Finding the pressure at which TaSiSnC (P3m1) has the desired mean nearest-neighbour distance

The aim is to find the pressure at which the mean nearest-neighbour distance of TaSiSnC (P3m1) comes to 2.1792 Å, within 0.0030 Å. Calculations with CHGNet 0.3.0 in the chgnet package are used for this. Runs may be made at 0, 5, 10, 15 and 20 GPa. No other settings are possible.

Starting at 0 GPa, the result is 2.1991 Å. It is known that pressure usually brings the atoms closer together. With the current value too high, this points to 10 GPa as the next setting, which gives 2.1605 Å. Drawing a straight line through the last two results places the target at about 5.2 GPa. The run is made at 5 GPa, the nearest setting, and gives 2.1776 Å. The target is 2.1792 Å, and this result falls within the tolerance. The search ends after three runs.